Dependence of the volume per atom of CuAu2Sn3 (P-3m1) on strain along [1-100] under uniaxial stress

The aim is the strain along [1-100] under uniaxial stress that brings the volume per atom of CuAu2Sn3 (P-3m1) to 22.25 Å³ within 0.01 Å³. The calculations use PET-OMat-S in UPET. Calculations are available only at -2, -1, 0, +1 and +2 %.

The first run, at -1 %, gives 22.30 Å³. It is known that stretching a crystal usually gives it more volume. As the result was too high, the search moved to -2 % and obtained 22.24 Å³.

This value falls within the tolerance, and no further runs are needed. By interpolating between the runs, we estimate that exactly 22.25 Å³ corresponds to about -1.83 %.